We want to find, among 13 crystals of four elements, a crystal whose formation energy is −0.56 eV/atom, allowing 0.07 eV/atom. The formation energy is calculated for one candidate after another with PBE in VASP.

The following table shows the mean atomic mass, which is known for every candidate.

```
candidate,mean atomic mass (u)
Cd5HgTe4Se2 (P3m1),119
TiGe2SnO6 (R3m),41
Li2TiPbO4 (I-4m2),42
Ga2In3Sb4N (R3m),98
Zn2SiGeN4 (Pc),36
Sc2CrFe3Si4 (Pma2),42
Nb4V2ZnIr6 (R-3m),130
Ca2Hg2CS (P-6),88
SrZnPdGe2 (I-4m2),81
Ti4Nb2C3N3 (Pm),38
Y2Ga9InN12 (P1),45
ErMn4Fe2Sn6 (Cmm2),93
MnZnNiO4 (Imma),35
```

Earlier results for crystals of four elements show that those with a higher mean atomic mass mostly have a higher formation energy, and this guides the choice. For TiGe2SnO6, the first candidate, the formation energy is −1.77 eV/atom. The value falls short, so we go to Ga2In3Sb4N, whose mean atomic mass of 98 u is higher. We obtain 0.07 eV/atom. The straight line through the two most recent results meets the target at a mean atomic mass near 78 u. So SrZnPdGe2 is next, at 81 u, and it gives −0.55 eV/atom. This is the crystal we were looking for, and the search ends here.